## Biaxial strain in the plane normal to [001] required for a given volume per atom of InP (zinc blende)

The aim is to find the biaxial strain in the plane normal to [001] at which InP (zinc blende) has a volume per atom of 25.59 Å³, within 0.03 Å³. The volume per atom is calculated with r2SCAN in the unnamed plane-wave code. The settings at which a run can be performed are -2.22, -1.22, -0.79 and 0 %, and no intermediate values are available.

The first run, at 0 %, gives 25.77 Å³. So far the result is too high. It is known that stretching a crystal usually gives it more volume. The next setting is therefore −1.22 %, and it yields 25.48 Å³. Fitting a straight line to the last two results puts the target near −0.76 %. The run is made at −0.79 %, the nearest available setting, and gives 25.58 Å³. With this result inside the tolerance of the target, the search is complete.

All runs are collected in the following table in chronological order.

```
strain (%)  volume per atom (Å³)
0                          25.77
−1.22                      25.48
−0.79                      25.58
```